The task is to find the biaxial strain in its plane at which HgPbSe2 (single layer) has a minimum direct gap of 0.963 eV, within 0.008 eV, using HSE03 in VASP 6.6.1. The crystal structures come from an earlier relaxation with r2SCAN. The choice is limited to -1.5, -0.75, 0, +0.75 and +1.5 %, since runs are possible only there.

The search starts at 0 %, which gives 0.896 eV.

This is too low, and one run does not show which way to go, so a second run follows at -1.5 %. It gives 0.986 eV.

The runs at -1.5 % and 0 % lie on either side of the target. At -0.75 %, between them, the value is 0.948 eV.

No setting meets the target of 0.963 eV. It lies between the results for -1.5 % and -0.75 %, and the closer of these is -0.75 % with 0.948 eV. Linear interpolation places the target near -1.05 %.